We look for the strain along a shortest lattice vector under uniaxial stress at which InSe (single layer) has a minimum direct gap of 1.684 eV, within 0.010 eV, and run LDA (VWN) calculations in FLEUR MaX-R8.1 to find it. We take the structures from an earlier relaxation with PBEsol. We can run the calculations only at 0, +1, +2 and +4 %.

The first run, at 0 %, gives 1.944 eV.

Our first run sits at an extreme setting, and its value comes out too high. Only settings on one side remain, so we try +2 % next, which gives 1.818 eV.

A straight line through the last two points meets the target at roughly +4.1 %. At +4 %, the nearest setting, we get 1.686 eV.

That is within the tolerance, so no further runs are needed.